Target: a mean nearest-neighbour distance of 2.5332 Å for Ni6PdPt (P4/mmm), within 0.0010 Å. To get there, the shear strain between [001] and [110] is changed and each run is calculated in LAMMPS 22 Jul 2025 with EAM. Calculations are limited to 0, +1.12, +2.25 and +3.38 %.

The first setting tried is 0 %, which gives 2.5360 Å. First run used the outermost setting, and the value was too high. That leaves settings on one side only. Next: +2.25 %, which gives 2.5210 Å. Between 0 % and +2.25 % the value must cross the target. At +1.12 % the result is 2.5288 Å. Neither 0 % nor +1.12 % comes within the tolerance, though 2.5332 Å lies between their results and no setting lies between them. Nearest: 0 %, with 2.5360 Å. Drawing a straight line between the results gives about +0.4 %.

The table gives every run from this search, in order of execution.

```json
[
  {"strain (%)": 0, "mean nearest-neighbour distance (Å)": 2.5360},
  {"strain (%)": 2.25, "mean nearest-neighbour distance (Å)": 2.5210},
  {"strain (%)": 1.12, "mean nearest-neighbour distance (Å)": 2.5288}
]
```